A crystal with a set density, sought among crystals that contain iridium

Target: a density of 19.20 g/cm³, within 0.50 g/cm³, among 14 crystals that contain iridium. Each candidate is calculated in turn with PBE in the unnamed plane-wave code.

Listed below is the mean atomic mass of each candidate, known beforehand.

| candidate | structure | mean atomic mass (u) |
|---|---|---|
| ZrHfTi2Ir4Si4 | Pm | 103.89 |
| NiPdIr2Si4 | Pm | 82.74 |
| Ir3Mo | P6_3/mmc | 168.15 |
| Ni3Cu3Ir2 | P2/c | 93.89 |
| Ti3Ir | Pm-3n | 83.96 |
| ScIrSi3 | I4mm | 64.29 |
| Ta2Pt3Ir3B2 | P4mm | 154.54 |
| AuIrMo6 | Pm-3 | 120.61 |
| TiCo3Ir3Mo | Pm | 112.16 |
| RhIr3 | C2/m | 169.89 |
| Co2IrSi6 | Immm | 53.18 |
| NiCu3Ir4 | P2 | 127.28 |
| IrSn4 | Ccce | 133.41 |
| Rb2IrF6 | P-3m1 | 53.02 |

Earlier results for crystals that contain iridium show that those with a higher mean atomic mass mostly have a higher density. This was used to guide the choice.

For TiCo3Ir3Mo, taken first, the density is 14.14 g/cm³.

Since the last value falls short of the target, a candidate with a higher mean atomic mass is chosen. Ta2Pt3Ir3B2 (154.54 u) gives 17.07 g/cm³.

Below target, so the next candidate has a higher mean atomic mass: RhIr3 at 169.89 u, giving 19.63 g/cm³.

This crystal matches the target, so the search is stopped. Total: three runs.